**Finding the pressure at which HgI (I4/mmm) reaches a target effective hole mass**

The effective hole mass of HgI (I4/mmm) is to reach 0.37 mₑ, within 0.01 mₑ, by a suitable choice of pressure. Calculations with r2SCAN+D3(BJ) in VASP find it. The search is restricted to 0, 1, 2 and 3 GPa, since no other settings can be run.

Start at 0 GPa: the result is 0.59 mₑ. Too high already at the end setting: this leaves only the settings on one side. Trying 2 GPa next gives 0.41 mₑ. Not far enough yet. The next run, further along at 3 GPa, gives 0.37 mₑ. This is within the tolerance, and the search stops here, after three runs.